For Zn2Pb4Te5Se (Pm), we look for the strain along [100] under uniaxial stress that brings the volume per atom to 34.268 Å³, to within 0.020 Å³, using PET-OMat-S calculations in UPET 0.3.1. Runs can be done only at -1, -0.5, 0, +0.5 and +1 %, and at no other settings.

At +0.5 %, the first result is 34.534 Å³.

The value so far is too high. Since stretching a crystal usually gives it more volume, the next run uses -0.5 %, which gives 34.360 Å³.

Using a straight line through the two latest runs, the estimate is about -1.03 %. The nearest setting available is -1 %. Result: 34.263 Å³.

This result is within tolerance, and the search is done.